At what pressure does the density of Na2S (antifluorite) come to 2.006 g/cm³, within 0.020 g/cm³? To find out, we ran PBEsol calculations in GPAW at several settings. Because runs can only be done at 0, 2, 4 and 8 GPa, the question has to be settled at one of these settings.

The search begins at 0 GPa, where the value is 1.887 g/cm³. Our current value is too low. Physics points the way here: pressure raises the density. Following that, we moved to 2 GPa and obtained 2.000 g/cm³. That is close enough to the target of 2.006 g/cm³, and no further runs are needed.